Target: transverse strain of ZrWMo2S8 (Pmm2) equal to -0.165 % (tolerance 0.040 %). Varied: strain along [100] under uniaxial stress. Method: PBE+D3(BJ), VASP 6.6.1. The data set contains runs at -2, -1, +1 and +2 % and at no other settings.

At +2 %, the first calculation yields -0.388 %. The current value is too low. Since a crystal that is stretched in one direction usually shrinks across it, the next setting is -1 %, which gives 0.181 %. A straight line through the last two runs reaches the target at about +0.8 %. The nearest available setting is +1 %, which gives -0.192 %. The result matches -0.165 % within the tolerance. The search ends after three runs.